### A search among crystals that contain titanium for a chosen degree of spin polarisation near the Fermi level

In this section I look among 12 crystals that contain titanium for one whose degree of spin polarisation near the Fermi level is 39.62 %, to within 3.00 %. Each candidate was calculated in turn with PBEsol, using VASP.

From earlier calculations, the mean nearest-neighbour distance of each candidate is already known. I list these values in the following table.

| candidate | structure | mean nearest-neighbour distance (Å) |
|---|---|---|
| Ti3Co | P4/mmm | 2.6065 |
| NaTiBrN | R3m | 2.3544 |
| TiCo2Cu | P3m1 | 2.4622 |
| Ba2TiRuO6 | Pmm2 | 2.1410 |
| Ti3TaN4 | Pmm2 | 2.1460 |
| La2TiCoO6 | Fm-3m | 2.0817 |
| TiCuMo | half-Heusler | 2.5614 |
| TiMoS4 | P-4m2 | 2.4311 |
| Ti3Ga | Fm-3m | 2.7333 |
| TiRu2BiO6 | R3 | 2.0079 |
| TiCu2 | Cmcm | 2.5534 |
| MgTiPBr | Pmm2 | 2.4567 |

Among crystals that contain titanium, a larger mean nearest-neighbour distance has mostly gone together with a lower degree of spin polarisation near the Fermi level in earlier results, and I let this guide my choice. The first candidate is TiCo2Cu, with a degree of spin polarisation near the Fermi level of 31.05 %. This is too low, so I turned to a crystal with a smaller mean nearest-neighbour distance: TiMoS4, whose mean nearest-neighbour distance is 2.4311 Å. It gives 38.20 %. The calculation for TiMoS4 gives 38.20 %, which satisfies the target. I needed two runs in all.